### Finding the thickness of a film with (100) faces that gives SrS3 (Aea2) a wanted ionisation energy

We want to find the thickness of a film with (100) faces at which SrS3 (Aea2) attains an ionisation energy of 5.384 eV, to within 0.010 eV. This is done with a series of calculations using HISS in the unnamed plane-wave code. Before these calculations, the crystal structures had been relaxed with a different method, namely HSE06. In answering it, we can draw only on calculations at 6.7, 10.1, 13.5 and 16.9 Å, the settings at which runs are possible.

Starting at 6.7 Å, we obtain 5.666 eV.

An extreme setting was used for the first run, and the value it produced is too high. This leaves settings on one side only, and the natural next step is 10.1 Å. That run gives 5.425 eV.

Since the value moved toward the target but fell short, we go on to 13.5 Å and obtain 5.410 eV.

The previous step moved toward the target without reaching it. We therefore continue to 16.9 Å, where the result is 5.384 eV.

This meets the target of 5.384 eV within the tolerance, and so the search is finished.